I searched for the biaxial strain in the (10-10) plane that gave ZrGe2SnO6 (R3m) a density of 5.428 g/cm³ within 0.009 g/cm³, calculating each setting with LDA in VASP. Only the settings -1, 0, +1 and +2 % were available for runs, so I could not check anything in between.

Starting at +2 %, I got 5.374 g/cm³. With the result too low, I used the fact that stretching a crystal usually lowers its density to pick the side of the next step. 0 % gave 5.489 g/cm³.

From a linear estimate based on the last two runs, the target lay at about +1.1 %. I used +1 %, the nearest setting available, and got 5.431 g/cm³. The result was within the tolerance, which ended the search after three runs.